## A survey of crystals of two elements in search of a wanted minimum direct gap

Which of 10 crystals of two elements has a minimum direct gap of 3.5 eV, within 0.2 eV? We answer this by calculating candidates one by one with PBE+D3(BJ) in Quantum ESPRESSO. Before these calculations, all structures were relaxed with PBE.

The candidates and their known mean atomic mass are these:

| candidate | mean atomic mass (u) |
|---|---|
| LiCl (wurtzite) | 21.20 |
| Al2O3 (R-3) | 20.39 |
| Sn3N4 (Fd-3m) | 58.88 |
| Si3N4 (Fd-3m) | 20.04 |
| Sn3N4 (P31c) | 58.88 |
| GeO2 (P3_121) | 34.88 |
| Ge3N4 (Fd-3m) | 39.13 |
| AgCl (zinc blende) | 71.66 |
| AgI (zinc blende) | 117.39 |
| SiC (zinc blende) | 20.05 |

In earlier results for crystals of two elements, the mean atomic mass and the minimum direct gap mostly move in opposite directions, those with a higher mean atomic mass having a smaller minimum direct gap. We follow this trend in choosing. For Sn3N4 (P31c), the first candidate, the result is 0.2 eV. The value lies below the target, so the next candidate should have a lower mean atomic mass. We choose SiC (20.05 u) and obtain 4.5 eV. The last two results, taken along a straight line, point to a mean atomic mass of about 29.08 u. Among those left, GeO2 with 34.88 u is nearest, and it gives 3.3 eV. The result agrees with 3.5 eV within the tolerance, so this is the crystal that was sought.